Task: tune the biaxial strain in the (001) plane until Si4Ge5Sn (I-4m2) has a density of 4.22 g/cm³, within 0.01 g/cm³. All runs are PET-OMat-S in UPET 0.3.1. The available settings are limited to -3.6, -2.4, -1.2 and 0 %, and the answer must be sought among these.

At -1.2 % the first run comes out at 4.28 g/cm³. With the value too high and knowing that stretching a crystal usually lowers its density, we step over to 0 %. That run gives 4.22 g/cm³. That matches 4.22 g/cm³ within the tolerance. Search finished.